This section finds the pressure giving AlB3N4 (P-6m2) a volume per atom of 10.57 Å³, within 0.03 Å³, using PBE+D3(BJ) calculations in Quantum ESPRESSO 7.5. Runs exist for 0, 0.5, 1 and 1.5 GPa only. Other settings are not covered.

At 1 GPa, the first calculation yields 10.39 Å³.

0.5 GPa is chosen next. The value so far is too low, and pressure lowers the volume per atom. The run with 0.5 GPa gives 10.56 Å³.

The result matches 10.57 Å³ within the tolerance. The search ends after two runs.